The bulk modulus of 13 crystals that contain calcium is not yet known. One with 48 GPa, within 3 GPa, is wanted. They are calculated one at a time with PET-MAD-S 1.6 in UPET 0.3.1. The table below gives the volume per atom of each candidate, taken from earlier calculations.

```
candidate           volume per atom (Å³)
CaHfZnIr (F-43m)                  18.803
Ca3Ag3SbP2 (P-6)                  21.540
CaHgF4 (P4/mmm)                   13.893
Ca2Au3PdSi4 (C222)                18.477
CaMgS2 (P4/mmm)                   20.594
Ca3La3Pb2 (R-3m)                  32.725
Ca2BiCl (P3m1)                    34.967
CaBe2N2 (P-3m1)                    9.118
CaMgBiF (P4/nmm)                  22.335
CaCu2 (I4/mmm)                    17.930
CaZrTe3 (Pnma)                    31.248
BaCa3Cl4F4 (I4mm)                 18.986
Ca3Ag3BiP2 (P-6)                  21.988
```

Among crystals that contain calcium, those with a larger volume per atom mostly have a lower bulk modulus. Earlier results show this. The search uses it.

1. The first candidate is CaMgS2. Its bulk modulus comes out at 67 GPa.
2. This is above the target. A candidate with a larger volume per atom is needed, and CaMgBiF (22.335 Å³) is chosen. It gives 47 GPa.

This is the crystal sought. The search took two runs.